For Al2GaInSe6 (R3), the aim is a volume per atom of 22.21 Å³, within 0.01 Å³, and the strain along [11-20] under uniaxial stress needed for it is sought through calculations with WC in SIESTA 5.4.2. Runs could be performed at -1, 0, +1 and +2 % and at no other settings.

The first run, at +2 %, gives 22.48 Å³. The value so far was too high. Since stretching a crystal usually gives it more volume, the next run moved to 0 %, which gave 22.30 Å³.

On a straight line through the two latest results, the target falls at about -1.0 %, and the run at -1 %, the nearest available setting, gives 22.22 Å³. The result falls within the tolerance, which concluded the search.